Searching crystals with the half-Heusler structure that contain gold for a given formation energy

We look among 12 crystals with the half-Heusler structure that contain gold for one whose formation energy equals −0.449 eV/atom to within 0.030 eV/atom. Each candidate in turn receives a PBE calculation in VASP.

The table below lists the volume per atom for every candidate, taken from earlier calculations.

| candidate | volume per atom (Å³) |
|---|---|
| LuAuSn | 24.6 |
| MnAuSb | 22.3 |
| MgAuSn | 23.0 |
| AgAuO | 16.4 |
| GaAuSi | 18.9 |
| CdAuSb | 24.8 |
| ErAlAu | 24.2 |
| LuAlAu | 23.1 |
| MnAuSn | 21.5 |
| MgAlAu | 20.2 |
| ZnAlAu | 18.7 |
| ScAuGe | 20.7 |

The choice of the next candidate follows a trend seen in earlier results for crystals with the half-Heusler structure that contain gold: a larger volume per atom mostly comes with a lower formation energy.

1. We take ErAlAu first and obtain a formation energy of −0.589 eV/atom.
2. We are below the target and move to LuAlAu, whose volume per atom of 23.1 Å³ is smaller. This gives −0.585 eV/atom.
3. This result is too low, so we turn to a crystal with a smaller volume per atom: MnAuSb, whose volume per atom is 22.3 Å³. It gives 0.037 eV/atom.
4. The last two results, joined by a straight line, point to a volume per atom of about 22.9 Å³. Of the candidates left, MgAuSn (23.0 Å³) comes closest, and its calculation returns −0.452 eV/atom.

This is the crystal the search looks for, and the search ends after four runs.